One by one, 10 crystals of space group R3m that contain sulfur can be calculated with HSE06 in VASP. The question is which of them has a minimum direct gap of 2.72 eV, within 0.07 eV. The structures themselves come from an earlier relaxation with PBEsol. What is known in advance is the mean atomic mass of each candidate, given in the following table.

\begin{tabular}{lr}
\hline
candidate & mean atomic mass (u) \\
\hline
CsS3Br & 61.8 \\
HgPbSeS & 129.7 \\
Pb7Se3S4 & 129.7 \\
Li3VTe3S & 60.8 \\
ZnPbTeS & 108.1 \\
Zn3Hg2SeS4 & 80.5 \\
BeCdSeS & 58.1 \\
Cd2TeS & 96.1 \\
Zn2SeS & 60.4 \\
LiAlS2 & 24.5 \\
\hline
\end{tabular}

A pattern from earlier results for crystals of space group R3m that contain sulfur helps here: those whose mean atomic mass is higher mostly have a minimum direct gap that is smaller.

First up is CsS3Br, which gives 2.63 eV. The value falls short, which calls for a lower mean atomic mass. Next comes Zn2SeS, with 60.4 u, and it yields 2.71 eV. The value lies within the tolerance, which makes this crystal the answer to the search.